### Selecting by Young's modulus from a set of crystals that contain barium

Which of 10 crystals that contain barium has a Young's modulus of 183.46 GPa, within 7.00 GPa? The Young's modulus is calculated with MACE-MPA-0 in MACE, one candidate at a time.

For each candidate, the formation energy is available from earlier calculations, as listed here.

```json
[
  {"candidate": "Ba2ZrTiO6 (Fm-3m)", "formation energy (eV/atom)": -3.3024},
  {"candidate": "BaMg4 (I4/mmm)", "formation energy (eV/atom)": 0.0121},
  {"candidate": "Ba2SrTi3O9 (P3m1)", "formation energy (eV/atom)": -3.2484},
  {"candidate": "Ba2SrO3 (Cmcm)", "formation energy (eV/atom)": -2.6350},
  {"candidate": "Ba2NbGaO6 (P4/mmm)", "formation energy (eV/atom)": -2.7127},
  {"candidate": "BaZrO3 (cubic perovskite)", "formation energy (eV/atom)": -3.3809},
  {"candidate": "Ba2ScBiO6 (Fm-3m)", "formation energy (eV/atom)": -2.5569},
  {"candidate": "BaSrSb (Imm2)", "formation energy (eV/atom)": -0.8357},
  {"candidate": "Ba2LiBrO6 (Fm-3m)", "formation energy (eV/atom)": -1.5367},
  {"candidate": "Ba2ZrSnO6 (P4/mmm)", "formation energy (eV/atom)": -2.8564}
]
```

We can be guided by a trend seen before in crystals that contain barium: those with a higher formation energy mostly have a lower Young's modulus. Starting with Ba2NbGaO6, we find a Young's modulus of 201.01 GPa. The result is above the target. The next candidate should have a higher formation energy, so we take Ba2ScBiO6 (-2.5569 eV/atom) and obtain 182.92 GPa. The result fits the target of 183.46 GPa, so this is the crystal we wanted. In all, the search took two runs.